**Tuning the density of HfWO4 (Pc) by biaxial strain in the (010) plane**

The target was a density of 10.86 g/cm³ for HfWO4 (Pc), with a tolerance of 0.02 g/cm³, and the setting to find was the biaxial strain in the (010) plane. All runs used PET-MAD-S 1.6 in UPET. The calculations could only be run at -1.6, -0.8, 0, +0.8 and +1.6 %.

Starting at +0.8 %, I got 10.70 g/cm³. With the result too low, I used the fact that stretching a crystal usually lowers its density to pick the side of the next step. −0.8 % gave 10.86 g/cm³. Since that was close enough to 10.86 g/cm³, no further runs were needed.